## The longitudinal speed of sound of crystals of space group R3m: finding a suitable crystal

The problem is to find which of 13 crystals of space group R3m has a longitudinal speed of sound of 5.0 km/s, within 0.2 km/s. The longitudinal speed of sound is calculated with PBE in CP2K, for one candidate at a time.

Earlier calculations provide the volume per atom for every candidate. These values are collected below.

| candidate | volume per atom (Å³) |
|---|---|
| ScAuTe2 | 33.30 |
| InBP2 | 18.64 |
| AlBSb2 | 24.44 |
| In2AsP | 28.24 |
| GaInSbAs | 30.28 |
| SiSn2Pb7 | 40.17 |
| GaAuTe2 | 32.26 |
| BaTiS3 | 23.00 |
| ZnCdSe2 | 26.85 |
| B2PN | 8.87 |
| Al2AsP | 22.25 |
| Ga2AsP | 22.45 |
| BaTiO3 | 13.50 |

The choice is guided by a tendency seen in earlier results for crystals of space group R3m: a larger volume per atom mostly goes with a lower longitudinal speed of sound. Starting with GaAuTe2, we obtain 3.0 km/s. This is too low, so a crystal with a smaller volume per atom is taken next: ZnCdSe2, with a volume per atom of 26.85 Å³. It gives 3.8 km/s. A straight line through the last two results puts the target at a volume per atom of about 18.74 Å³. Of the remaining candidates, InBP2 comes nearest (18.64 Å³), and it gives 5.7 km/s. From a linear estimate based on the last two results, the target should lie at a volume per atom of about 21.66 Å³. The nearest candidate left is Al2AsP (22.25 Å³), which gives 6.7 km/s. The rule of thumb fails for Al2AsP, whose result lies further from the target. Other factors besides the volume per atom must play a part. We continue the search. As the result is too high, we proceed to AlBSb2, whose volume per atom of 24.44 Å³ is larger. The calculation gives 4.9 km/s. This meets the requirement, and the search is complete after five runs.